The task is to identify, among 11 crystals of space group P3m1, one with a density of 7.06 g/cm³ within 0.40 g/cm³. Calculations with PBEsol in VASP are carried out for one candidate at a time. For all candidates the mean atomic mass is available in advance. The values are as follows.

```json
[
  {"candidate": "B4SbN3", "mean atomic mass (u)": 25.9},
  {"candidate": "HfTiSi4C6", "mean atomic mass (u)": 34.2},
  {"candidate": "Zn6CdHgS8", "mean atomic mass (u)": 60.1},
  {"candidate": "NbRuMo", "mean atomic mass (u)": 96.6},
  {"candidate": "AlBSbAs", "mean atomic mass (u)": 58.6},
  {"candidate": "Zr2SiGeO8", "mean atomic mass (u)": 34.3},
  {"candidate": "In3SbN2", "mean atomic mass (u)": 82.4},
  {"candidate": "NbWSi3C5", "mean atomic mass (u)": 42.1},
  {"candidate": "AlGa4InAs6", "mean atomic mass (u)": 72.5},
  {"candidate": "CoPdPt", "mean atomic mass (u)": 120.1},
  {"candidate": "NiPdPt", "mean atomic mass (u)": 120.1}
]
```

Within crystals of space group P3m1, earlier results suggest that the density is mostly higher where the mean atomic mass is higher. The candidates are chosen with this in mind.

The search started from Zr2SiGeO8, for which the calculated density is 2.39 g/cm³. The last result is too low, so a crystal with a higher mean atomic mass was taken next: AlGa4InAs6, with a mean atomic mass of 72.5 u. It gave 5.10 g/cm³. From a linear estimate through the last two points, a mean atomic mass of about 100.1 u is expected to meet the target. NbRuMo, with 96.6 u, lies closest, and it gave 10.44 g/cm³. The last two results, taken on a straight line, point to a mean atomic mass of approximately 81.3 u. This is best matched among the remaining crystals by In3SbN2, with 82.4 u. The result was 6.86 g/cm³. This crystal is therefore the one sought, and the search is concluded after four runs.